### Screening crystals of four elements for a target effective hole mass

This search identifies, among 11 crystals of four elements, a crystal whose effective hole mass equals 2.9 mₑ within 0.1 mₑ, calculating one candidate at a time (LDA, GPAW). Before these calculations, each structure was relaxed with PBE.

Earlier calculations give the minimum direct gap of each candidate:

```
candidate          minimum direct gap (eV)
MgZn2CdO4 (Amm2)                       0.6
ScAlGaN3 (P3m1)                        1.9
CaHgGeSe3 (P-6)                        1.3
Zn3CdSe2S2 (P3m1)                      0.5
ZnPb3Se3S (R3m)                        1.3
BaZn4Pb7S12 (Pm)                       1.4
MgSc6HfO12 (C2)                        3.9
SiGeSn2O8 (Immm)                       1.0
HfSi2GeO8 (Cm)                         3.6
ScGa3In4N8 (Pm)                        0.5
LuYAl2O6 (P-3m1)                       3.8
```

The choice is guided by earlier results for crystals of four elements: those with a larger minimum direct gap mostly have a larger effective hole mass.

First, BaZn4Pb7S12 is calculated: 0.4 mₑ. The value is too low. MgSc6HfO12, with a larger minimum direct gap (3.9 eV), gives 2.9 mₑ. This crystal is the one sought, and the search ends.